## The elastic constant C11 of crystals that contain barium and a search for a chosen value

I tried to identify which of 9 crystals that contain barium has an elastic constant C11 matching 282.73 GPa within 9.00 GPa. For this I ran PBE calculations in ABINIT, one candidate at a time. Earlier calculations give the volume per atom for every candidate. I list them below.

\begin{tabular}{lrr}
\hline
candidate & structure & volume per atom (Å³) \\
\hline
BaO & rock salt & 22.035 \\
BaSi2 & P4\_332 & 25.814 \\
BaSe & rock salt & 37.201 \\
BaS & rock salt & 33.562 \\
BaTe & rock salt & 44.410 \\
BaTaO3 & cubic perovskite & 13.960 \\
BaMgS2 & R-3m & 25.040 \\
CsBaI3 & cubic perovskite & 61.706 \\
BaSnO3 & cubic perovskite & 14.535 \\
\hline
\end{tabular}

I chose the next candidate based on earlier results for crystals that contain barium, where a larger volume per atom usually comes with a lower elastic constant C11. The first candidate I calculated was CsBaI3, and its elastic constant C11 came out as 27.65 GPa. Because the result was too low, I looked for a smaller volume per atom and chose BaSi2 at 25.814 Å³. I got 83.39 GPa. The value was too low. I therefore picked BaTaO3, with a smaller volume per atom of 13.960 Å³, and got 340.38 GPa. A linear estimate from the last two results pointed to a volume per atom of about 16.619 Å³. I picked BaSnO3, with 14.535 Å³, as the closest remaining crystal and obtained 249.86 GPa. In the end, the search gave no crystal in the range I needed. My results and the search rule placed the wanted volume per atom between 13.960 Å³ and 14.535 Å³, and none of the candidates still open to me has a value there. The nearest result I obtained belongs to BaSnO3, with 249.86 GPa.